### In-plane stress of Mo4Se3S5 (P3m1) as a function of biaxial strain in the (0001) plane

The aim is to find the biaxial strain in the (0001) plane at which the in-plane stress of Mo4Se3S5 (P3m1) reaches 2.566 GPa, within 0.600 GPa. Calculations with PET-OMat-S+D3(BJ) in UPET 0.3.1 are used to answer this. Calculations are available only at -2.4, -1.2, +1.2 and +2.4 %, so the question can be answered only for these settings.

The first run, at +2.4 %, gives 5.491 GPa. As the result is too high and more stretching needs more tensile stress, the search moves to -1.2 %. That run gives -3.021 GPa. The last two runs, joined by a straight line, point to roughly +1.2 %. Since +1.2 % is the nearest setting available, it is calculated next and gives 2.792 GPa. With this value inside the tolerance, no further runs are needed.

In order of execution, the runs are summarized in the table below.

\begin{tabular}{lr}
\hline
strain (\%) & in-plane stress (GPa) \\
\hline
2.4 & 5.491 \\
-1.2 & -3.021 \\
1.2 & 2.792 \\
\hline
\end{tabular}